Objective: a Young's modulus of 96.16 GPa ± 4.00 GPa among 15 crystals of space group P3m1. Method: SevenNet-l3i5 in SevenNet 0.13.0, one candidate per run. The candidates and their mean nearest-neighbour distances, as obtained in earlier calculations, are listed here.

```
candidate   mean nearest-neighbour distance (Å)
Zr3VMo2N6                                2.2079
Zn2TeSe                                  2.5429
BaCd2BiSb                                3.0882
Ga3SbAs2                                 2.5120
Zn2Hg2SeS3                               2.4582
Ga6As5P                                  2.4570
Ga2CO                                    1.9793
Ge3Pb                                    2.5790
ZnHgS2                                   2.4248
HfTiSbP                                  2.5958
Mg4SiSnO8                                1.8778
Si5Sn                                    2.4156
Al6As5P                                  2.4510
AlGa2Sb3                                 2.6799
In6As5P                                  2.6527
```

Guiding rule, from earlier results for crystals of space group P3m1: the mean nearest-neighbour distance and the Young's modulus mostly move in opposite directions, so a larger mean nearest-neighbour distance points to a lower Young's modulus. Run 1: AlGa2Sb3, 43.03 GPa. Too low. Moving to a smaller mean nearest-neighbour distance, Si5Sn (2.4156 Å) is calculated and yields 94.27 GPa. This is the crystal that was looked for, and the search ends.